# Search over strain along [0001] under uniaxial stress for a target band gap in AlIn2P3 (P3m1)

The question here is at which strain along [0001] under uniaxial stress the band gap of AlIn2P3 (P3m1) reaches 1.01 eV, within 0.01 eV. We answer it with calculations using PBE in GPAW. Calculations are available only at the following settings: -1.6, -0.8, 0, +0.8 and +1.6 %.

A first calculation at 0 % yields 1.07 eV. Too high. Since one point says nothing about the direction, we make a second run at +0.8 %, which gives 1.01 eV. The result lies within the tolerance, and no further runs are needed.